A hunt through crystals of space group C2 for a given minimum direct gap

Can one of 11 crystals of space group C2 reach a minimum direct gap of 2.111 eV? A match within 0.200 eV counts. We test candidates one after another with mBJ, run in VASP. These calculations start from structures that were already relaxed with r2SCAN.

We already know the mean atomic mass of all candidates. Here it is.

| candidate | mean atomic mass (u) |
|---|---|
| LaTa2AlS8 | 65.36 |
| AlIn3Sb2As2 | 95.60 |
| Cs2GePbO4 | 76.21 |
| V2Pb3O8 | 65.50 |
| LuScSi2O7 | 35.28 |
| MgAlInTe2S2 | 69.35 |
| Al2Cu2TeS3 | 50.60 |
| Y2TaNbO8 | 48.30 |
| AlInCdTe2S2 | 81.93 |
| LaTa2AlSe8 | 96.63 |
| LaTa2AlO8 | 54.65 |

Earlier results for crystals of space group C2 show a pattern. Those with a higher mean atomic mass mostly have a smaller minimum direct gap. This guides the choice of the next candidate.

We start with Cs2GePbO4. The result is 3.646 eV.

Too high. AlIn3Sb2As2 has a higher mean atomic mass, namely 95.60 u, so it comes next. It gives 0.784 eV.

A linear estimate puts the ideal mean atomic mass at about 86.61 u. Among those left, AlInCdTe2S2 is nearest with 81.93 u. It gives 2.042 eV.

This is the crystal the search was looking for.